Crystals of two elements screened for a target maximum atomic spin moment

We search 14 crystals of two elements for a maximum atomic spin moment of 2.45 μB, within 0.08 μB. Each candidate needs its own calculation. These use TPSS in VASP 6.6.1. The structures used here come from an earlier relaxation with PBEsol.

Previous calculations provide the density of states near the Fermi level for all candidates. They are listed in the following table.

| candidate | structure | DOS within 0.2 eV of the Fermi level (states/eV per atom) |
|---|---|---|
| CoRu5 | P-6m2 | 0.88 |
| FeCo | WC type | 1.90 |
| CoAg2 | CdI2 type | 0.71 |
| FePd | NiAs type | 0.77 |
| NiPd | R-3m | 1.33 |
| Ni2Cu | I4/mmm | 1.26 |
| CoRh | WC type | 1.07 |
| FeCo3 | Pmm2 | 1.05 |
| FeNi | WC type | 0.83 |
| CoRu | R-3m | 1.29 |
| VSe | NiAs type | 0.59 |
| CoRu3 | Immm | 1.38 |
| FePt3 | Cmmm | 0.94 |
| CoPd3 | Cu3Au type | 1.56 |

Earlier data on crystals of two elements help here. In these, the maximum atomic spin moment is mostly smaller where the density of states near the Fermi level is higher. This tells us which candidate to try.

The first candidate is CoRh. Its maximum atomic spin moment comes out as 1.88 μB.

This is too low. So we pick a crystal with a lower density of states near the Fermi level: FeNi, with 0.83 states/eV per atom. It gives 2.46 μB.

The value agrees with 2.45 μB within the tolerance. So this crystal is the one we wanted.